Sought: one of 10 lead-doped crystals with a maximum gap near the Fermi level of 0.33 eV, within 0.03 eV. Candidates are calculated one at a time with r2SCAN in VASP. The table gives the distance to the site's neighbours of every candidate from earlier calculations.

```
candidate,crystal structure,defect,mean distance to neighbours (Å)
YScInN3,P3m1,"Pb-doped, cell of 24 atoms",2.44
K2Al2Sb2O7,P-3m1,"Pb-doped, cell of 26 atoms",2.09
AlGa2As2N,I-4m2,"Pb-doped, cell of 30 atoms",2.50
Al3GaSb3As,R3m,"Pb-doped, cell of 32 atoms",2.90
GaIn3P4,P-43m,"Pb-doped, cell of 32 atoms",2.71
AlSb,wurtzite,"Pb-doped, cell of 36 atoms",2.95
NaInSe2,R-3m,"Pb-doped, cell of 28 atoms",2.92
Al7GaAs8,P-4m2,"Pb-doped, cell of 32 atoms",2.76
AlGaSbAs,R3m,"Pb-doped, cell of 28 atoms",2.86
TlS,I4/mcm,"Pb-doped, cell of 32 atoms",3.30
```

Within lead-doped crystals, earlier results show distance to the site's neighbours and maximum gap near the Fermi level mostly moving in opposite directions, a larger distance to the site's neighbours with a smaller maximum gap near the Fermi level. This guides the search. Pb-doped AlGa2As2N is calculated first and gives 0.37 eV. This is too high, so the next candidate has a larger distance to the site's neighbours: Pb-doped GaIn3P4, with 2.71 Å. It gives 0.58 eV. Contrary to the rule of thumb, the result for Pb-doped GaIn3P4 moved away from the target, which shows that distance to the site's neighbours is not all that counts. Since the result exceeds the target, the next candidate has a larger distance to the site's neighbours. I took Pb-doped AlGaSbAs (2.86 Å) and obtained 0.56 eV. The value lies above the target, so Pb-doped NaInSe2 is chosen for its larger distance to the site's neighbours, 2.92 Å. It yields 1.05 eV. Pb-doped NaInSe2 gives a result further from the target, contrary to the rule of thumb. So more than distance to the site's neighbours matters. Since the value lies above the target, we move to a larger distance to the site's neighbours and take Pb-doped TlS, at 3.30 Å. It yields 0.31 eV. This is within the tolerance, and the search stops at this crystal after five runs.